# Which share of Sb replaced by Bi brings Sb4Te3Se3 (C2/m) to the wanted lattice parameter b?

This report tracks a search: we vary the share of Sb replaced by Bi for Sb4Te3Se3 (C2/m) until its lattice parameter b reaches 4.1505 Å within 0.0060 Å, calculating with PBE+D3(BJ) in VASP 6.6.1. We restrict the search to 0, 25, 50, 75 and 100 %, since the setup allows runs at these settings only.

Our first run uses 50 % and returns 4.2153 Å. This is too high, and one run does not show which way to go, so we make a second run at 100 %. It gives 4.2660 Å. That step moves away from the target. We therefore try 0 %, on the other side, and get 4.1494 Å. This falls within the tolerance, which completes the search in three runs. By interpolation, the setting for exactly 4.1505 Å is about 0.8 %.